Which of 13 crystals of two elements has a Sommerfeld coefficient of 1.2 mJ/(K²·mol of atoms), within 0.3 mJ/(K²·mol of atoms)? The Sommerfeld coefficient is calculated for one candidate at a time with PBEsol+DMFT in w2dynamics 1.1.5 on the bands of Quantum ESPRESSO 7.5. Relaxation of the crystal structures had been carried out earlier, with r2SCAN. DMFT describes the paramagnet at 600 K.

As a starting point, the table below gives the quasiparticle mass enhancement of each candidate, taken from earlier calculations.

\begin{tabular}{lrr}
\hline
candidate & structure & mass enhancement \\
\hline
Fe2Se3 & R-3c & 1.661 \\
Nb3W5 & Im-3m & 1.023 \\
PtRu & P4/mmm & 1.201 \\
Al3Ru2 & I4/mmm & 1.080 \\
TiCo3 & Cu3Au type & 1.675 \\
VSe & WC type & 1.553 \\
Pd2Mo & Immm & 1.153 \\
V3Al & Pm-3n & 1.420 \\
Ni3Ge & P6\_3/mmc & 1.459 \\
V2C & CdI2 type & 1.206 \\
Nb3Pd & Cmmm & 1.112 \\
VO2 & Pnma & 2.128 \\
Mn2Al & I4/mcm & 1.862 \\
\hline
\end{tabular}

The choice of the next candidate follows a tendency seen in earlier results for crystals of two elements, where a larger quasiparticle mass enhancement mostly goes with a larger Sommerfeld coefficient.

Starting with VSe, we obtain a Sommerfeld coefficient of 3.9 mJ/(K²·mol of atoms). Since the result is too high, the next candidate should have a smaller quasiparticle mass enhancement. We choose V2C, with 1.206, and obtain 1.0 mJ/(K²·mol of atoms). V2C meets the target with 1.0 mJ/(K²·mol of atoms), after two runs.